### Finding the shear strain between [1-100] and [11-20] that gives Al2InAsP2 (P3m1) its wanted band gap

This search targets a band gap of 1.30 eV, within 0.01 eV, for Al2InAsP2 (P3m1). The variable is the shear strain between [1-100] and [11-20], and HSEsol calculations in VASP supply each value. We take the geometries from an earlier relaxation with PBE. Runs are available at 0, +1.12, +2.25 and +3.38 % and at no other settings.

Starting at +3.38 %, we find 1.15 eV. Because the opening run already sits at the end of the range and falls short of the target, the search can only continue in one direction. The next run uses +1.12 % and yields 1.30 eV. This is within the tolerance of the target value, so the search ends.